Using PBEsol in VASP, we look for the biaxial strain in the (0001) plane at which the band gap of ZnSiN2 (P3m1) equals 0.579 eV to within 0.009 eV. Only the settings -0.75, 0, +0.75 and +1.5 % can be computed, and the search is restricted to these values.

We start at 0 % and obtain 0.718 eV. The result lies above the target, but a single run says nothing about the direction. A second run at +1.5 % gives 0.585 eV. That is close enough to the target of 0.579 eV, and the search stops after two runs.